Matching a required density of states near the Fermi level within a set of crystals that contain nickel

The aim is to find, among 10 crystals that contain nickel, one with a density of states near the Fermi level of 0.258 states/eV per atom to within 0.030 states/eV per atom. I compute the density of states near the Fermi level for one candidate at a time using PBE in GPAW 26.7.0.

The table gives the mean nearest-neighbour distance of every candidate, as obtained in earlier calculations.

| candidate | mean nearest-neighbour distance (Å) |
|---|---|
| MnNiRhGe (F-43m) | 2.58 |
| AlCoNiRu (F-43m) | 2.52 |
| Ni2PdPt (I4/mmm) | 2.64 |
| BaNiCuAs2 (I-4m2) | 2.63 |
| GaFeNiPt (F-43m) | 2.60 |
| NiRuSi4 (R-3m) | 2.38 |
| Co2NiSi6 (Immm) | 2.32 |
| NbAlCoNi (Pmmm) | 2.56 |
| NiSi2 (fluorite) | 2.36 |
| Al3NiRhRu (P4mm) | 2.56 |

Since earlier results for crystals that contain nickel mostly pair a larger mean nearest-neighbour distance with a higher density of states near the Fermi level, I use the mean nearest-neighbour distance to pick which candidate to try.

AlCoNiRu is calculated first and gives 0.996 states/eV per atom.

Too high. A crystal with a smaller mean nearest-neighbour distance comes next, namely NiSi2 at 2.36 Å, which gives 0.300 states/eV per atom.

The result exceeds the target. I therefore choose Co2NiSi6, whose mean nearest-neighbour distance is smaller at 2.32 Å, and obtain 0.246 states/eV per atom.

This crystal is the one sought, as its value is close enough to 0.258 states/eV per atom to meet the tolerance.